Exercise: adjusting the biaxial strain in the (100) plane to set the strain normal to the plane of GeSnTe2 (C2/m)

For GeSnTe2 (C2/m), which biaxial strain in the (100) plane gives a strain normal to the plane of 0.6 %, to within 0.1 %? Calculations with r2SCAN, run in the unnamed code, will tell us. The runs are restricted to -1.5, -0.75, +0.75 and +1.5 %, and no other settings can be used.

We start at −1.5 %, which gives 1.3 %.

Our value is too high. It is known that a crystal that is stretched in a plane usually gets thinner across it, so the search continues with +0.75 %. This gives −0.6 %.

A straight line through the last two runs reaches the target at about −0.67 %. The nearest available setting is −0.75 %, which gives 0.6 %.

This is within the tolerance, so the search stops here.